Search over pressure for a target mean nearest-neighbour distance in GaAs (zinc blende)

This record follows a search for the pressure that brings the mean nearest-neighbour distance of GaAs (zinc blende) to 2.4330 Å, within 0.0020 Å. All runs used r2SCAN in VASP. Calculations are available only at the following settings: 0, 1, 2 and 3 GPa.

At 1 GPa, the first run gives 2.4432 Å. At this point the result is too high. It is known that pressure usually brings the atoms closer together. The search therefore continues with 3 GPa, and the value becomes 2.4235 Å. A linear estimate from the last two runs puts the target near 2.0 GPa. We use the closest available setting, 2 GPa, and get 2.4331 Å. The result lies within the tolerance, and no further runs are needed.

Here are all the runs from this section, in the order they were made.

| pressure (GPa) | mean nearest-neighbour distance (Å) |
|---|---|
| 1 | 2.4432 |
| 3 | 2.4235 |
| 2 | 2.4331 |